We looked for a crystal with a minimum direct gap of 1.951 eV, give or take 0.080 eV, among 16 crystals of three elements. Candidates were calculated one by one with PBEsol in Quantum ESPRESSO. The structures used here come from an earlier relaxation with rev-vdW-DF2.

The candidates and their known values of mean atomic mass are listed below.

```json
[
  {"candidate": "AlBN2 (Pmmn)", "mean atomic mass (u)": 16},
  {"candidate": "Sn7PbO8 (Cm)", "mean atomic mass (u)": 73},
  {"candidate": "WMoTe4 (P-6m2)", "mean atomic mass (u)": 132},
  {"candidate": "WMo3Se8 (Imm2)", "mean atomic mass (u)": 92},
  {"candidate": "HfSeS (R3m)", "mean atomic mass (u)": 97},
  {"candidate": "ZnPbS2 (P-6m2)", "mean atomic mass (u)": 84},
  {"candidate": "W4Te7Se (P3m1)", "mean atomic mass (u)": 142},
  {"candidate": "CdSnO2 (P4/nmm)", "mean atomic mass (u)": 66},
  {"candidate": "ZnSnO2 (Pm)", "mean atomic mass (u)": 54},
  {"candidate": "GeBi2Te4 (R-3m)", "mean atomic mass (u)": 143},
  {"candidate": "WMo3S8 (Imm2)", "mean atomic mass (u)": 61},
  {"candidate": "SnPbO2 (Pma2)", "mean atomic mass (u)": 89},
  {"candidate": "MgSiF6 (P4/mmm)", "mean atomic mass (u)": 21},
  {"candidate": "AlB3N4 (P-6m2)", "mean atomic mass (u)": 14},
  {"candidate": "AlBN2 (Pmma)", "mean atomic mass (u)": 16},
  {"candidate": "SnPbO3 (P4mm)", "mean atomic mass (u)": 75}
]
```

Earlier results for crystals of three elements show that those with a higher mean atomic mass mostly have a smaller minimum direct gap. This helps decide which candidate to try next.

The search begins with ZnPbS2, at 1.103 eV.

Since that is too low, we pick ZnSnO2, whose mean atomic mass is lower at 54 u. Its result is 1.366 eV.

Too low. We move to a lower mean atomic mass and try AlBN2 (Pmmn) (16 u), which gives 3.641 eV.

Since that is too high, we pick MgSiF6, whose mean atomic mass is higher at 21 u. Its result is 1.919 eV.

This is the crystal the search was after, found after four runs.